Suppose we want a crystal with a minimum direct gap of 1.42 eV, give or take 0.10 eV, among 14 crystals of space group I-42d. We calculate the minimum direct gap of the candidates one by one with LDA, using SIESTA 5.4.2. We begin with what earlier calculations tell us: the formation energy of every candidate, shown in the table below.

```json
[
  {"candidate": "AgBO2", "formation energy (eV/atom)": -1.7732},
  {"candidate": "GaCuS2", "formation energy (eV/atom)": -0.7517},
  {"candidate": "AlAuS2", "formation energy (eV/atom)": -0.6887},
  {"candidate": "NaAlTe2", "formation energy (eV/atom)": -0.6681},
  {"candidate": "Al2CS", "formation energy (eV/atom)": -0.6692},
  {"candidate": "NaAlS2", "formation energy (eV/atom)": -1.3716},
  {"candidate": "ScCuSe2", "formation energy (eV/atom)": -0.9141},
  {"candidate": "GaCuSe2", "formation energy (eV/atom)": -0.3937},
  {"candidate": "AlAuTe2", "formation energy (eV/atom)": -0.1279},
  {"candidate": "LiAlS2", "formation energy (eV/atom)": -1.4362},
  {"candidate": "Mg2TeS", "formation energy (eV/atom)": -1.1970},
  {"candidate": "AlAgTe2", "formation energy (eV/atom)": -0.2383},
  {"candidate": "CdSiAs2", "formation energy (eV/atom)": -0.0918},
  {"candidate": "GaAgTe2", "formation energy (eV/atom)": -0.1365}
]
```

To choose among the candidates, we relied on a trend seen in earlier results for crystals of space group I-42d: a higher formation energy mostly goes with a smaller minimum direct gap.

The calculation for AlAuS2, the first candidate, gives 1.05 eV. That is too low. The next candidate should have a lower formation energy, so we choose ScCuSe2, with -0.9141 eV/atom, and obtain 1.38 eV. This is the crystal we were looking for, so the search ends here after two runs.